Among 9 crystals that contain vanadium, is there one whose volume per atom comes to 20.30 Å³, within 0.20 Å³? The volume per atom of each candidate is worked out in turn, using SevenNet-0 in SevenNet.

The candidates and their known values of mean atomic mass are these:

```
candidate   structure  mean atomic mass (u)
VBi2SbO8          P-1                    60
VMnSb2          P-3m1                    87
TaNb2VO10          Pm                    41
Hf3VSi4Ge4       C222                    82
V3Pt            Pm-3n                    87
V3B2           P4/mbm                    35
Ta2NbVO8         C222                    53
TiVCN             R3m                    31
TaNbVN3          Amm2                    61
```

Looking at earlier results for crystals that contain vanadium, a higher mean atomic mass generally comes with a larger volume per atom. This trend, limited to crystals that contain vanadium, shapes the search. For TiVCN, the first crystal calculated, the volume per atom is 9.41 Å³. To bring the value up, the next choice has a higher mean atomic mass: VMnSb2, at 87 u, giving 20.39 Å³. This crystal is the one the search set out to find.